I look for the biaxial strain in the (010) plane at which the minimum direct gap of NaLiIr2O4 (P2/m) comes to 1.34 eV, within 0.02 eV, using PBE in Quantum ESPRESSO 7.5. Only the settings -2.4, -1.2, 0, +1.2 and +2.4 % can be calculated here.

The run at 0 % comes first and gives 1.43 eV. Too high so far. Since a single run does not fix the direction, I run at +1.2 % as well and get 1.35 eV. With this, the search is done. The result is within the tolerance, and it took two runs.